## The minimum direct gap of crystals that contain zinc: a search for a given value

The question was which of 12 crystals that contain zinc had a minimum direct gap of 2.369 eV, within 0.100 eV. The minimum direct gap was calculated for one candidate at a time with PBEsol in Quantum ESPRESSO 7.5. Before the search, the volume per atom of every candidate was available from earlier work, and these values were tabulated as follows.

```json
[
  {"candidate": "ZnSnO3", "structure": "R3c", "volume per atom (Å³)": 11.29},
  {"candidate": "Zn3Cd3SnSe7", "structure": "R3m", "volume per atom (Å³)": 26.37},
  {"candidate": "Mg4ZnO5", "structure": "I4/mmm", "volume per atom (Å³)": 9.44},
  {"candidate": "ZnHg2PbS4", "structure": "R3m", "volume per atom (Å³)": 25.56},
  {"candidate": "NaZnF3", "structure": "Pnma", "volume per atom (Å³)": 11.74},
  {"candidate": "SrZnAsF", "structure": "P4/nmm", "volume per atom (Å³)": 18.62},
  {"candidate": "K4ZnAs2", "structure": "R-3m", "volume per atom (Å³)": 35.17},
  {"candidate": "CaZnSe2", "structure": "P3m1", "volume per atom (Å³)": 27.86},
  {"candidate": "HfZn2GeO6", "structure": "R3", "volume per atom (Å³)": 10.65},
  {"candidate": "Zn5Se4S", "structure": "R3m", "volume per atom (Å³)": 21.66},
  {"candidate": "ZnCd2Se3", "structure": "P3m1", "volume per atom (Å³)": 26.21},
  {"candidate": "MgZnO2", "structure": "Amm2", "volume per atom (Å³)": 9.55}
]
```

In selecting candidates, I relied on the trend found earlier for crystals that contain zinc: those with a larger volume per atom mostly showed a smaller minimum direct gap.

For the first candidate, Zn3Cd3SnSe7, the calculation gave a minimum direct gap of 0.524 eV. To bring the value up, the search moved to a smaller volume per atom: ZnSnO3, with 11.29 Å³, gave 1.254 eV. The result was too low. A candidate with a smaller volume per atom was therefore chosen, Mg4ZnO5 at 9.44 Å³, and it gave 3.640 eV. Based on a linear estimate from the last two results, the target corresponded to a volume per atom of about 10.43 Å³. Next came HfZn2GeO6, the nearest remaining candidate (10.65 Å³), which gave 2.944 eV. The search ended without a match. Based on the results and the rule that guided the search, the wanted crystal should have had a volume per atom between 10.65 Å³ and 11.29 Å³, but none of the untried candidates fell in that range. The closest result was that of HfZn2GeO6, at 2.944 eV.